Task: find the strain along [11-20] under uniaxial stress at which the volume per atom of Cd6Te2SeS3 (P3m1) reaches 28.202 Å³, within 0.020 Å³. Each trial is a Stillinger-Weber calculation in LAMMPS. You may choose from -1.5, -0.75, 0, +0.75 and +1.5 %, and no other settings are possible.

A first calculation at 0 % yields 28.101 Å³. So far the result is too low, and it is known that stretching a crystal usually gives it more volume. The search therefore continues with +0.75 % and obtains 28.203 Å³. The target of 28.202 Å³ is now met within the tolerance, and the search is complete.